The pressure at which the minimum direct gap of Al6AsP5 (P-4m2) comes to 1.51 eV, within 0.01 eV, is sought. Calculations were performed with PBE in GPAW. No settings other than 0, 1, 2, 3 and 4 GPa were considered in the calculations.

The first run, at 2 GPa, gives 1.49 eV. This is too low, and the direction cannot be told from one run, so a second run is made at 1 GPa, giving 1.51 eV. The target 1.51 eV is thereby reached within the tolerance, and no further runs were made.